One candidate at a time, the maximum atomic spin moment of 12 crystals of space group I-4m2 is calculated with PBEsol in GPAW until one comes to 3.66 μB within 0.10 μB. Structures come from an earlier relaxation with PBE. Earlier calculations supply the density of states near the Fermi level for the candidates, tabulated here.

```
candidate,DOS within 0.2 eV of the Fermi level (states/eV per atom)
FeCoPt2,0.920
LaMnCoGe2,0.862
Li2FeNiO4,0.529
Li2MnFeO4,0.468
MnFePt2,0.723
Li2CrFeO4,0.596
CdCu2O3,0.999
TiNbO4,0.614
FeCoNi2,1.067
CeCuAgGe2,1.462
ZrTiCoSi2,0.942
FeCoPd2,1.076
```

In crystals of space group I-4m2, as earlier results show, a smaller maximum atomic spin moment mostly accompanies a higher density of states near the Fermi level. The search uses this as a guide.

The search starts with CdCu2O3, which gives 0.00 μB.

The last result is too low, so a crystal with a lower density of states near the Fermi level comes next: Li2MnFeO4, at 0.468 states/eV per atom. It gives 3.68 μB.

That matches the target of 3.66 μB within the tolerance, so this is the crystal looked for, found after two runs.